Using rVV10 in the unnamed code, we calculate the minimum direct gap of 12 single layers one after the other until one reaches 1.104 eV within 0.050 eV.

The starting point is the mean nearest-neighbour distance of each candidate, which earlier calculations supply as follows.

| candidate | mean nearest-neighbour distance (Å) |
|---|---|
| Ge2BrN | 2.200 |
| V2Pd3S8 | 2.201 |
| SiS2 | 2.335 |
| PdN2O6 | 1.350 |
| GeSnSb4Te8 | 3.022 |
| Mo2SeS3 | 2.454 |
| In2Bi2Sb2Te9 | 3.034 |
| GaS | 2.373 |
| GaInS2 | 2.473 |
| SiTe2 | 2.554 |
| W2MoS6 | 2.435 |
| As2Te2S | 2.815 |

The choice of the next candidate follows a trend seen in earlier results for single layers: a larger mean nearest-neighbour distance mostly comes with a smaller minimum direct gap.

1. We take SiS2 first and obtain a minimum direct gap of 1.924 eV.
2. The value lies above the target. We therefore choose In2Bi2Sb2Te9, with a larger mean nearest-neighbour distance of 3.034 Å, and obtain 0.655 eV.
3. A linear estimate from the last two results places the target near a mean nearest-neighbour distance of 2.787 Å. We take As2Te2S, the closest of those left at 2.815 Å, and obtain 1.081 eV.

The crystal therefore satisfies the condition, and the search stops here.